**The pressure at which Na6GeS (P-6m2) reaches a target volume per atom**

Using PBEsol in GPAW, we determine the pressure at which Na6GeS (P-6m2) attains a volume per atom of 24.58 Å³, to within 0.20 Å³. We compute this quantity only at 0, 1, 2 and 4 GPa.

A first calculation at 0 GPa gives 25.21 Å³. With the current value too high, we turn to 1 GPa, because pressure lowers the volume per atom. This run yields 24.09 Å³. The neighbouring settings 0 GPa and 1 GPa bracket the target of 24.58 Å³, yet both results lie outside the tolerance. Setting 1 GPa comes closest at 24.09 Å³. Linear interpolation between the two places the target near 0.6 GPa.